### Which pressure gives MgAl2SnO6 (R32) the wanted lattice parameter c

This search finds the pressure that gives MgAl2SnO6 (R32) a lattice parameter c of 12.401 Å, within 0.020 Å. Each run is an r2SCAN calculation in the unnamed plane-wave code. No setting other than 0, 4, 8 and 12 GPa can be run.

At 0 GPa, the first run yields 12.737 Å. It is known that pressure usually shortens the lattice parameters. The value so far is too high, so the search continues with 8 GPa, which yields 12.504 Å. The linear estimate from the last two runs is about 11.5 GPa. The closest setting available is 12 GPa, which gives 12.402 Å. This is within the tolerance, so the search ends.